The aim is to find the pressure at which ZnAu2GeS4 (I-42m) has a lattice parameter a of 5.37 Å, to within 0.01 Å. The runs use PBEsol in VASP. Only a fixed set of settings can be run here: 0, 1.5, 3, 4.5 and 6 GPa.

At 6 GPa, the result is 5.21 Å. The value so far is too low. Since pressure usually shortens the lattice parameters, the next setting to try is 3 GPa. It gives 5.28 Å. The last two runs, joined by a straight line, point to about -0.9 GPa. So the next run is at 0 GPa, the nearest setting available, and it gives 5.37 Å. This meets the target, and we stop.